The question is at which biaxial strain in the (0001) plane the volume per atom of Rh3Pb2S2 (R-3m) reaches 18.290 Å³, within 0.040 Å³. We answer it with PBEsol calculations in VASP 6.6.1. Only -1.6, -0.8, 0, +0.8 and +1.6 % are possible settings for a run here.

Starting from 0 %, we obtain 18.482 Å³.

The value so far is too high. Since stretching a crystal usually gives it more volume, the next setting to try is -0.8 %, and it gives 18.305 Å³.

This is close enough to 18.290 Å³, within the tolerance. The search ends after two runs.